The question was at which share of Sn replaced by Ge the volume per atom of CdSnAs2 (I-42d) reaches 28.50 Å³, within 0.20 Å³. We answered it with MS-PBEl calculations in VASP. Calculations could be set up at 0, 25, 50, 75 and 100 % and at no other settings.

The first run, at 0 %, gave 28.87 Å³. After the first run at the end of the range gave too high a value, the only settings left were on one side of it. We ran 50 % next. The result was 27.26 Å³. The target was bracketed by 0 % and 50 %. We ran 25 % next, between the two, and obtained 28.05 Å³. We found no setting that hit 28.50 Å³ within the tolerance. The neighbouring settings 0 % and 25 % fell on either side of it, and the closer result came from 0 %, at 28.87 Å³. A straight line through both results crossed the target near 11 %.